Finding the biaxial strain in the (001) plane that gives TaW6 (I4/mmm) a chosen volume per atom

Our target is a volume per atom of 16.536 Å³ for TaW6 (I4/mmm), with a tolerance of 0.020 Å³. The setting we vary is the biaxial strain in the (001) plane, and each run uses GFN1-xTB in tblite. Only the settings -1.5, -0.75, 0, +0.75 and +1.5 % can be used for runs.

The first run, at 0 %, gives 16.775 Å³. So far the result is too high, and stretching a crystal usually gives it more volume. The search therefore moves to -1.5 %, on the side that corrects this, and obtains 16.539 Å³. This meets the target within the tolerance, and the search is complete after two runs.